The task is to find the thickness of a film with (100) faces that brings the mean nearest-neighbour distance of GeO2 (rutile) to 1.846 Å, within 0.002 Å. Each run is a calculation with PBE+D3(BJ) in CP2K. Only the settings 4.4, 6.6, 8.8 and 11 Å can be computed. Values between them are not available.

A first calculation at 6.6 Å yields 1.874 Å. The value is too high, but one run gives no direction. A further run at 8.8 Å is needed. It yields 1.878 Å.

This step took us in the wrong direction. A run at 4.4 Å, on the other side, gives 1.845 Å. That value falls within the tolerance, and the search stops here.

The runs described so far are gathered in the table below, in their original order.

```
thickness (Å)  mean nearest-neighbour distance (Å)
6.6                                          1.874
8.8                                          1.878
4.4                                          1.845
```